Matching a target mean nearest-neighbour distance among crystals of space group P2/m

The question was which of 9 crystals of space group P2/m had a mean nearest-neighbour distance of 2.0812 Å, within 0.0200 Å. The mean nearest-neighbour distance was calculated for one candidate at a time with SevenNet-l3i5 in SevenNet. The following table gives the known mean atomic mass of each candidate.

| candidate | mean atomic mass (u) |
|---|---|
| Al7Ni5Pt2 | 62.3 |
| W3Mo | 161.9 |
| Nb2O5 | 38.0 |
| AlGaAg2O4 | 47.1 |
| Fe2NiIr | 90.7 |
| Y4S3O3 | 50.0 |
| Mg3CdF8 | 28.1 |
| GaInAg2O4 | 58.0 |
| NbVAs2Cl2 | 60.8 |

For crystals of space group P2/m, earlier results indicated that the mean nearest-neighbour distance was mostly larger where the mean atomic mass was higher. This rule guided the search.

NbVAs2Cl2 was calculated first. Its mean nearest-neighbour distance was 2.4468 Å.

A candidate with a lower mean atomic mass was needed because the result was too high. Mg3CdF8, with 28.1 u, gave 2.0331 Å.

Taking a linear estimate through the two latest results, the target corresponded to a mean atomic mass of about 31.9 u. Nb2O5 came nearest with 38.0 u and gave 1.9604 Å.

The value for Nb2O5 ran against the rule of thumb. The mean atomic mass was therefore not the only factor. Since the value fell short of the target, the next candidate was GaInAg2O4, with a higher mean atomic mass of 58.0 u. Its result was 2.0766 Å.

As this crystal met the target of 2.0812 Å, it was taken as the result of the search.